At which biaxial strain in the (001) plane does the density of ZnCdO2 (P-4m2) reach 6.33 g/cm³, within 0.01 g/cm³? We answer this with PET-MAD-S 1.6 calculations in UPET. The setting must come from the list -2.4, -1.2, 0, +1.2 and +2.4 %, as these are the only values at which a run is possible.

At 0 %, the starting point, the calculation yields 6.30 g/cm³.

The value so far is too low. Since stretching a crystal usually lowers its density, the next run moves to -2.4 %, which gives 6.38 g/cm³.

From a linear estimate through the last two points, the target lies at about -0.9 %. At -1.2 %, the closest available setting, the calculation gives 6.33 g/cm³.

This meets the target 6.33 g/cm³ within the tolerance and ends the search after three runs.